**Identification of a crystal with a given ionisation energy among films that contain hydrogen**

One of 9 films that contain hydrogen is to be identified whose ionisation energy comes to 4.39 eV, within 0.10 eV. The candidates are calculated in turn with PBE in SIESTA 5.4.2. The crystal structures had previously been relaxed with PBEsol. Values of the band gap are available for every candidate from prior calculations. They are given in the table.

\begin{tabular}{lrrr}
\hline
candidate & crystal structure & film & band gap (eV) \\
\hline
LaAlH6(11-20) & R-3m & 16.1 Å & 2.2 \\
CuH(10-10) & wurtzite & 9.8 Å & 0.6 \\
MgZnHF3(110) & Cmcm & 9.0 Å & 5.6 \\
La4H3N3(100) & P2/m & 18.0 Å & 1.3 \\
AlH3(11-20) & R-3c & 11.0 Å & 2.0 \\
K2PtH4(100) & I4/mmm & 14.2 Å & 2.5 \\
CsKMnH6(110) & F-43m & 6.0 Å & 2.5 \\
AlHO2(001) & Pa-3 & 11.9 Å & 4.3 \\
Si3H(111) & – & 9 Å, H-capped, H at the surface & 1.1 \\
\hline
\end{tabular}

In earlier results for films that contain hydrogen, the band gap and the ionisation energy mostly rise together, a larger band gap corresponding to a higher ionisation energy. This trend directs the search.

Si3H(111) is calculated first and gives 4.81 eV. The value lies above the target. Choosing a smaller band gap, the next candidate is CuH(10-10) at 0.6 eV, giving 4.38 eV. Since this crystal matches the target of 4.39 eV, the search concludes with it.